# Search among crystals that contain sodium for a crystal with a given maximum zone-centre phonon frequency without LO shift

Which of 9 crystals that contain sodium has a maximum zone-centre phonon frequency without LO shift of 756.7 cm⁻¹, within 20.0 cm⁻¹? I calculate the maximum zone-centre phonon frequency without LO shift candidate by candidate with PBE in Quantum ESPRESSO 7.5. The table below lists the mean nearest-neighbour distance of each candidate, taken from earlier calculations.

| candidate | structure | mean nearest-neighbour distance (Å) |
|---|---|---|
| NaAu3Se2 | P-3m1 | 2.6765 |
| Na2AuP | Cmcm | 2.6761 |
| NaScF4 | R-3m | 2.1483 |
| KNaLi2Se2 | P4mm | 2.8095 |
| NaHgSb | P6_3/mmc | 3.0595 |
| Na5ICl4 | P4/mmm | 2.9551 |
| Na5CoSO2 | P4/mmm | 2.2154 |
| NaLaTi2O6 | P4/mmm | 2.0963 |
| Na2S | antifluorite | 2.8423 |

Guide for the search: among crystals that contain sodium, earlier results show that a larger mean nearest-neighbour distance mostly comes with a lower maximum zone-centre phonon frequency without LO shift.

The first candidate is Na5CoSO2, which gives 728.6 cm⁻¹.

Too low. The next candidate has a smaller mean nearest-neighbour distance: NaScF4 (2.1483 Å). The result is 465.7 cm⁻¹.

The result for NaScF4 went against the expected direction, so the mean nearest-neighbour distance is not all that matters. I carry on with the search. Since the result falls short of the target, I choose NaLaTi2O6, with a smaller mean nearest-neighbour distance of 2.0963 Å. It yields 749.0 cm⁻¹.

With this crystal the target is met, and I end the search after three runs.